Target mean nearest-neighbour distance of Al3Cu2Ru5 (P2/m) by varying the pressure

We searched for the pressure that brings the mean nearest-neighbour distance of Al3Cu2Ru5 (P2/m) to 2.495 Å within 0.003 Å, using PBEsol in VASP. We can run at 0, 5, 10, 15 and 20 GPa and at no other setting.

First result: 2.543 Å, at 0 GPa. With the value too high and given that pressure usually brings the atoms closer together, the search continues at 10 GPa: 2.510 Å. A straight line through the last two runs reaches the target near 14.5 GPa. The nearest available setting, 15 GPa, gives 2.496 Å. This lies close enough to the target of 2.495 Å, and the search is complete after three runs.